**Zinc-doped crystals: screening by substitution energy**

The aim is to find, among 8 zinc-doped crystals, one with a substitution energy of 2.36 eV (tolerance 0.10 eV). Candidates are calculated one by one using r2SCAN in the unnamed code.

For each candidate, the distance to the site's neighbours is already known from earlier calculations and is given here.

```
candidate  crystal structure                      defect  mean distance to neighbours (Å)
Ni2B                  I4/mcm  Zn-doped, cell of 24 atoms                             2.48
TiTaAl2               P4/mmm  Zn-doped, cell of 32 atoms                             2.84
Sr2NbAlO6              Fm-3m  Zn-doped, cell of 40 atoms                             1.99
MgAlAu2             P6_3/mmc  Zn-doped, cell of 32 atoms                             2.66
Sr3LiSbO6               R-3c  Zn-doped, cell of 44 atoms                             2.28
Li2MnCoP2              P-4m2  Zn-doped, cell of 48 atoms                             2.37
LiPd2Sn              Heusler  Zn-doped, cell of 32 atoms                             2.68
VMo4Si2Ge             I4/mcm  Zn-doped, cell of 32 atoms                             2.61
```

Among zinc-doped crystals, a larger distance to the site's neighbours has mostly gone with a lower substitution energy in earlier results. The search used this as a guide.

1. Zn-doped Sr2NbAlO6 is calculated first and gives 6.52 eV.
2. Too high. Moving to a larger distance to the site's neighbours, the search takes Zn-doped Ni2B, at 2.48 Å, which returns 0.50 eV.
3. On a linear estimate the target corresponds to a distance to the site's neighbours of about 2.33 Å. Among those left, Zn-doped Li2MnCoP2 lies closest with 2.37 Å. Its result is 1.05 eV.
4. To bring the value up, a candidate with a smaller distance to the site's neighbours is needed. Zn-doped Sr3LiSbO6, whose distance to the site's neighbours is 2.28 Å, gives 3.89 eV.

The search ended without a match. On the results gathered and the rule that guided the search, the wanted crystal should have a distance to the site's neighbours between 2.28 Å and 2.37 Å, but none of the untried candidates falls in that range. The closest result was that of Zn-doped Li2MnCoP2, at 1.05 eV.